**Dependence of the Fermi velocity of Ti (P6/mmm) on pressure**

At which pressure does the Fermi velocity of Ti (P6/mmm) come to 2.224 ×10⁵ m/s, within a tolerance of 0.020 ×10⁵ m/s? This is established through calculations with PW91 using ABINIT. Prior to these calculations, the structures were relaxed with PBE. For this purpose, computations are limited to the values 0, 3, 6 and 12 GPa.

An initial calculation at 3 GPa yields 2.263 ×10⁵ m/s.

The value exceeds the target, but one run gives no indication of the direction to take. A second run at 12 GPa gives 2.458 ×10⁵ m/s.

A straight line fitted to the last two values meets the target at approximately 1.2 GPa. The run at 0 GPa, the setting closest to this estimate, returns 2.180 ×10⁵ m/s.

Although the results for the adjacent settings 0 GPa and 3 GPa enclose the target of 2.224 ×10⁵ m/s, both lie outside the tolerance. Of the two, 3 GPa gives the closer value, 2.263 ×10⁵ m/s. On a linear interpolation the target would be reached at about 1.6 GPa.